This search looked for a crystal among 11 crystals of space group P3m1 whose maximum zone-centre phonon frequency without LO shift was 932 cm⁻¹ to within 20 cm⁻¹. Each candidate was calculated separately with SevenNet-l3i5 in SevenNet 0.13.0. For each candidate, mean nearest-neighbour distance was available from earlier calculations and is shown here.

| candidate | mean nearest-neighbour distance (Å) |
|---|---|
| Nb2GeC | 2.1446 |
| Cd6TeS5 | 2.5852 |
| NbMoN | 2.1343 |
| Zr2HfPb3O9 | 2.1307 |
| TiNbAl2Co8 | 2.4203 |
| AuPdSnSb | 2.7948 |
| InCoAu2Sn | 2.7460 |
| La3FeO6 | 2.2842 |
| HfSiSnC | 2.1077 |
| Ni2RuMo3Si3 | 2.3909 |
| MgZnCdS3 | 2.4291 |

The choice was guided by earlier results for crystals of space group P3m1: in most of them, a larger mean nearest-neighbour distance came with a lower maximum zone-centre phonon frequency without LO shift.

NbMoN was calculated first and gave 436 cm⁻¹. Being too low, the value called for a crystal with a smaller mean nearest-neighbour distance. HfSiSnC, at 2.1077 Å, was chosen and gave 927 cm⁻¹. The tolerance was met with this crystal, and the search ended.